Calculations with PET-OMat-S+D3(BJ) in UPET were used to determine the pressure at which the volume per atom of CdSnO2 (P4mm) reaches 15.259 Å³, within 0.090 Å³. No settings other than 0, 1.5, 3 and 4.5 GPa were considered in the calculations.

First, a run at 0 GPa is performed, giving 16.581 Å³. The next run used 3 GPa, which gave 15.520 Å³. This setting was chosen on the side indicated by physics, since pressure lowers the volume per atom and the preceding value was too high. The last step went the right way but not far enough, so 4.5 GPa, further on, is taken next. It gives 15.090 Å³. Between the neighbouring settings 3 GPa and 4.5 GPa the result passes through the target 15.259 Å³, but neither setting gives a value within the tolerance. A straight line through the two results meets the target at about 3.9 GPa. The closer setting is 4.5 GPa, with 15.090 Å³.